Finding the biaxial strain in the (10-10) plane that gives Al3Ga4InSb8 (R3m) a chosen density

For Al3Ga4InSb8 (R3m), I searched for the biaxial strain in the (10-10) plane that gives a density of 5.033 g/cm³ within 0.010 g/cm³, using calculations with PET-MAD-S 1.6 in UPET 0.3.1. I could only run the calculations at -1.2, 0, +1.2 and +2.4 %.

I started at +2.4 % and got 4.871 g/cm³. Because stretching a crystal usually lowers its density, and my value was too low, I tried +1.2 % next and obtained 4.950 g/cm³.

From a linear estimate based on the last two runs, the target should be at about −0.1 %. I ran the closest available setting, 0 %, and got 5.031 g/cm³. The result is within the tolerance, which ended the search after three runs.